Finding the biaxial strain in the (100) plane that gives Ga2In2As3N (Pm) the wanted mean nearest-neighbour distance

We want the biaxial strain in the (100) plane at which Ga2In2As3N (Pm) has a mean nearest-neighbour distance of 2.3025 Å, within 0.0010 Å. The calculations for this are done with PET-MAD-S 1.6 in UPET. One practical point before we go on: calculations can be done only at -0.5, 0, +0.5 and +1 %.

The calculation at -0.5 % comes first and gives 2.2952 Å. The current result is too low. We can use what we know, namely that stretching a crystal usually moves its atoms apart, to pick +0.5 % as the next setting. It gives 2.3058 Å.

With a straight line through the two latest results, we expect the target near +0.19 %. The nearest setting we have is 0 %, and there we get 2.3005 Å. The settings 0 % and +0.5 % are neighbours, and the target of 2.3025 Å lies between their results, but neither result is within the tolerance. The closest is 0 %, with 2.3005 Å. A straight line between the two results reaches the target at about +0.19 %.